We're searching for the strain along [001] under uniaxial stress that gives MoGe2 (Pnma) a density of 8.45 g/cm³, plus or minus 0.01 g/cm³, by running r2SCAN in VASP 6.6.1 at several settings. The set of possible runs is limited to 0, +1, +2 and +3 %.

Our first setting is 0 %, and it gives 8.50 g/cm³. The current value is too high. It is known that stretching a crystal usually lowers its density. Following that, the next setting is +2 %, with a result of 8.40 g/cm³. A straight line through the last two results hits the target at roughly +1.0 %. The nearest setting to that is +1 %, which gives 8.45 g/cm³. That meets the target of 8.45 g/cm³ within the tolerance. The search took three runs in total.